Finding the strain along [010] under uniaxial stress that gives Al3GaAs2P2 (Pm) the wanted minimum direct gap

The question addressed here is at which strain along [010] under uniaxial stress the minimum direct gap of Al3GaAs2P2 (Pm) reaches 1.14 eV, within 0.02 eV, and calculations with CP2K 2026.2 at the rev-vdW-DF2 level are used to answer it. Before these calculations, all structures were relaxed using r2SCAN. Only the settings -4.5, -3, -1.5 and 0 % are accessible to the calculations, which restricts the comparison to these points.

The first run, at 0 %, gives 1.54 eV. A value that is too high at the very end of the range leaves only the settings on one side to be tried, and the search accordingly moved to −1.5 %, where the result was 1.45 eV. The last step went in the right direction but not far enough, so the next run is made further on, at −3 %, giving 1.32 eV. On a linear estimate the target lies at about −5.1 %, and at −4.5 %, the nearest setting available, one obtains 1.14 eV. The result is therefore close enough to the target, and the search concluded after four runs.